Which biaxial strain in the (100) plane brings the volume per atom of Sn2Se3S (C2/m) to 24.33 Å³, give or take 0.04 Å³? The answer comes from PBE+D3(BJ) calculations in VASP 6.6.1. At present, the runs are limited to -2, -1, 0, +1 and +2 %.

A first calculation at 0 % yields 24.85 Å³. The value so far is too high. Since stretching a crystal usually gives it more volume, the next run uses -1 %, which gives 24.61 Å³.

A linear estimate from the previous two runs gives about -2.2 %. Next comes -2 %, the nearest available setting, with 24.34 Å³. That result is close enough to 24.33 Å³, and the search stops after three runs.

Each run mentioned so far is given below, in order of execution.

| strain (%) | volume per atom (Å³) |
|---|---|
| 0 | 24.85 |
| -1 | 24.61 |
| -2 | 24.34 |